At what pressure does the maximum zone-centre phonon frequency without LO shift of BeSe (zinc blende) come to 561.85 cm⁻¹, within 6.00 cm⁻¹? Calculations with PET-OMAD-S in UPET answer this. The available settings are limited to 0, 4, 8 and 12 GPa.

At 0 GPa, the first calculation yields 507.13 cm⁻¹. The value from the first run, made at one end of the range of settings, is too low. The remaining candidates all lie on one side of it. Taking 8 GPa next, we get 574.72 cm⁻¹. The results at 0 GPa and 8 GPa enclose the target, so 4 GPa comes next. It yields 542.76 cm⁻¹. Here the search finds no suitable setting. Neighbours 4 GPa and 8 GPa give results on either side of 561.85 cm⁻¹, and both are outside the tolerance. The best we can do is 8 GPa, at 574.72 cm⁻¹. Interpolating in a straight line between the two results, the target would be reached at about 6.4 GPa.